### Selecting one of the films with (111) faces that contain cadmium by its work function

A crystal with a work function of 3.21 eV, within 0.04 eV, is sought among 8 films with (111) faces that contain cadmium. One candidate at a time is calculated with PBEsol in SIESTA.

Earlier calculations provide the mean nearest-neighbour distance for every candidate. The following table collects these values.

| candidate | crystal structure | film | mean nearest-neighbour distance (Å) |
|---|---|---|---|
| CaCd3(111) | – | 13 Å, Ca at the surface | 3.127 |
| Cd3Ge2(111) | – | 13 Å, Ge at the surface | 2.983 |
| LiCd(111) | Fd-3m | 11.5 Å | 2.782 |
| Ca3La2Cd15(111) | – | 13 Å, La at the surface | 3.108 |
| Cd3Sn2(111) | – | 13 Å, Sn at the surface | 3.069 |
| Cd(111) | – | 13 Å, Cd at the surface | 3.083 |
| Ca3Cd15Bi2(111) | – | 13 Å, Bi at the surface | 3.085 |
| Ca3Y2Cd15(111) | – | 13 Å, Y at the surface | 3.123 |

Earlier results for films with (111) faces that contain cadmium show that those with a larger mean nearest-neighbour distance mostly have a smaller work function. This guides the choice among the candidates.

For Cd(111), the first candidate, the work function is 3.93 eV.

This result is too high, so the next candidate should have a larger mean nearest-neighbour distance. It is CaCd3(111), with a mean nearest-neighbour distance of 3.127 Å, and gives 2.96 eV.

A linear estimate gives a mean nearest-neighbour distance of about 3.116 Å. Among the remaining candidates, Ca3Y2Cd15(111) comes closest at 3.123 Å. It gives 3.20 eV.

The result agrees with the target of 3.21 eV within the tolerance. This crystal is the one looked for.